Target: a uniaxial stress of 1.8 GPa ± 0.4 GPa for TaNbCN (Pm). Parameter varied: strain along [100] under uniaxial stress. Method: r2SCAN, VASP 6.6.1. The protocol allows calculations at -3, -1.5, +1.5 and +3 % and at no intermediate or further settings.

Run 1, at -3 %, gives -4.1 GPa. The current result is too low. It is known that more stretching needs more tensile stress, so the search moves to +1.5 %, where the value is 1.8 GPa. That lies within the tolerance, and no further runs are needed.